To determine at which biaxial strain in the (001) plane the volume per atom of Sr2ZrRuO6 (I4/m) comes to 13.671 Å³ (within 0.030 Å³), we performed a series of MACE-MPA-0 calculations with MACE. Runs can be carried out only at -2, -1, 0, +1 and +2 %, with no intermediate settings.

The search starts at +2 % with a result of 13.835 Å³. It is known that stretching a crystal usually gives it more volume. As the value reached so far is too high, the search moves to the side this points to, where 0 % gives 13.480 Å³. From a straight line through the last two points, the target should lie at roughly +1.1 %. The run at +1 %, the nearest setting available, yields 13.655 Å³. This agrees with the target of 13.671 Å³ within the tolerance, and the search therefore ends here.